Finding the share of Ta replaced by Fe at which Ta (bcc) reaches a target transverse speed of sound

The goal is a transverse speed of sound of 2.096 km/s for Ta (bcc), within 0.020 km/s, by adjusting the share of Ta replaced by Fe. The runs below were done with r2SCAN in GPAW. Of all the settings one might want, only 0, 25, 50 and 75 % can actually be computed.

A first run at 75 % comes out at 2.474 km/s.

At an end of the range, the first value was too high. There is nothing further out to try, so the search steps inward to 50 %, where the value is 2.470 km/s.

The direction was right, but the step was too short. At 25 % the result is 2.100 km/s.

That falls within the tolerance around the target, which ends the search.